The aim is to find, among 10 crystals that contain tin, a crystal whose estimated Vickers hardness is 17.2 GPa within 0.4 GPa. We use LDA in CP2K and calculate one candidate at a time.

The table below lists the volume per atom of each candidate, taken from earlier calculations.

```json
[
  {"candidate": "SnC (wurtzite)", "volume per atom (Å³)": 15.213},
  {"candidate": "Si4GeSn3 (Cm)", "volume per atom (Å³)": 24.413},
  {"candidate": "GeSn5C6 (P31m)", "volume per atom (Å³)": 14.534},
  {"candidate": "Si4Ge5Sn (I-4)", "volume per atom (Å³)": 21.712},
  {"candidate": "SiSn (P-6m2)", "volume per atom (Å³)": 25.797},
  {"candidate": "Si3Ge2Sn (P3m1)", "volume per atom (Å³)": 22.341},
  {"candidate": "SiGe2Sn (Pmm2)", "volume per atom (Å³)": 23.807},
  {"candidate": "Si7Sn (Pmm2)", "volume per atom (Å³)": 20.965},
  {"candidate": "Sn5C3 (P-43m)", "volume per atom (Å³)": 19.071},
  {"candidate": "Si5GeSn2 (P-42m)", "volume per atom (Å³)": 22.832}
]
```

For crystals that contain tin, earlier results suggest that as the volume per atom rises, the estimated Vickers hardness tends to fall. That helps in choosing which candidate to try. The first candidate is Si4Ge5Sn, and its estimated Vickers hardness comes out as 8.6 GPa. Since the value is too low, we move to GeSn5C6, which has a smaller volume per atom (14.534 Å³). The result is 17.4 GPa. This crystal meets the target of 17.2 GPa, so the search stops after two runs.